Which of 11 crystals that contain manganese has a volume per atom of 9.53 Å³, within 0.90 Å³, is determined by calculating the volume per atom of one candidate at a time with PBE in the unnamed code. The candidates and their known mean atomic mass are listed below.

<table>
<tr><th>candidate</th><th>mean atomic mass (u)</th></tr>
<tr><td>Ca3Mn (Cu3Au type)</td><td>44</td></tr>
<tr><td>Zr3Mn (Cu3Au type)</td><td>82</td></tr>
<tr><td>MnB6 (Cmmm)</td><td>17</td></tr>
<tr><td>TiMnH6 (Fm-3m)</td><td>14</td></tr>
<tr><td>MnO (P6_3/mmc)</td><td>35</td></tr>
<tr><td>Mn3Ag (Fm-3m)</td><td>68</td></tr>
<tr><td>MnO (I4mm)</td><td>35</td></tr>
<tr><td>MnO (wurtzite)</td><td>35</td></tr>
<tr><td>MnO (zinc blende)</td><td>35</td></tr>
<tr><td>Ba3Mn (Cu3Au type)</td><td>117</td></tr>
<tr><td>Mn3SiB (Pm-3m)</td><td>41</td></tr>
</table>

Earlier results show that for crystals that contain manganese the volume per atom is mostly larger when the mean atomic mass is higher. The choice of candidates follows this trend.

The first calculation, for Mn3Ag, gives 15.10 Å³. Since the value exceeds the target, the search moves to a lower mean atomic mass and takes Ca3Mn (44 u). Its result is 33.37 Å³. Against the rule of thumb, Ca3Mn lies further from the target than the previous candidate. The mean atomic mass is therefore not the only factor, and the search goes on. With the value too high, the next choice is TiMnH6, whose mean atomic mass of 14 u is lower. The calculation gives 10.11 Å³. This lies within the tolerance, which identifies this crystal as the one sought.